# Search among gallium interstitials for a target defect formation energy

This section searches 11 gallium interstitials for a defect formation energy of 2.0 eV, within 0.3 eV. Calculations are done individually with VASP 6.6.1, using PBE. Values of maximum shift of a host atom for each candidate, from earlier calculations, are listed below.

```
candidate  crystal structure                                                                     defect  max. shift of a host atom (Å)
GaN                 wurtzite                                          Ga interstitial, cell of 37 atoms                          0.859
GaIn3Pt2               P-4m2                                          Ga interstitial, cell of 25 atoms                          0.213
Ga3AlN4                 P3m1                                          Ga interstitial, cell of 33 atoms                          0.619
GaAgO2              P6_3/mmc                                          Ga interstitial, cell of 33 atoms                          1.410
Ga3Sb2As                P3m1                                          Ga interstitial, cell of 25 atoms                          0.141
GaInAsN                  R3m  Ga interstitial, −1% biaxial strain in the (0001) plane, cell of 29 atoms                          0.210
GaIn5P6                 P3m1                                          Ga interstitial, cell of 37 atoms                          0.098
AlGa4InN6               P3m1                                          Ga interstitial, cell of 37 atoms                          1.218
Ga2SbAs                  R3m                                          Ga interstitial, cell of 29 atoms                          0.168
GaAlN2                  P3m1                                          Ga interstitial, cell of 49 atoms                          1.880
ScAlGa2N4              P-42m                                          Ga interstitial, cell of 33 atoms                          1.130
```

Earlier results show that defect formation energies of gallium interstitials mostly rise with their maximum shifts of a host atom. The choice of candidates follows this.

1. First run: the Ga interstitial in ScAlGa2N4, with a defect formation energy of 5.5 eV.
2. Since the value is above the target, the Ga interstitial in Ga3AlN4 is chosen next for its smaller maximum shift of a host atom of 0.619 Å. It yields 9.1 eV.
3. For the Ga interstitial in Ga3AlN4, the value shifted in the wrong direction. The maximum shift of a host atom therefore does not determine the result alone, and further candidates are needed. Since the value is above the target, the Ga interstitial in GaIn5P6 is chosen next for its smaller maximum shift of a host atom of 0.098 Å. It yields 2.2 eV.

This crystal is the one sought, and the search ends.